**Crystals of space group P-6m2 that contain lead: selection of a crystal with a given elastic constant C12**

This search concerns 11 crystals of space group P-6m2 that contain lead, of which one with an elastic constant C12 within 4 GPa of 37 GPa is to be found. Each candidate is evaluated separately in MACE with MACE-MPA-0.

Values of volume per atom from earlier calculations are given for all candidates in the following table.

```
candidate  volume per atom (Å³)
Zr4ZnPbC2                17.843
InAgPb2                  29.474
CaPbO2                   16.180
CaPbP                    27.179
V4ZnPbC2                 13.210
Ag2SnPbO4                17.543
Li2SnPbO4                14.559
Sc2CdPbO6                14.084
MgSc2PbO6                12.881
Fe2SnPb                  18.905
Al2Ni7Pb2                14.263
```

For crystals of space group P-6m2 that contain lead, earlier results indicate that the elastic constant C12 is mostly lower where the volume per atom is larger. The candidates are chosen on this basis.

1. A first calculation for Ag2SnPbO4 gave an elastic constant C12 of 83 GPa.
2. Since the value was above the target, CaPbP was tried next, with a larger volume per atom of 27.179 Å³. The result was 103 GPa.
3. This step, with CaPbP, went the wrong way despite the rule of thumb, and the volume per atom alone clearly does not settle the matter. The search is continued. As the last result is too high, InAgPb2, with a larger volume per atom (29.474 Å³), was calculated next and gave 36 GPa.

The result lies within the tolerance, and the crystal is taken as the one that was looked for.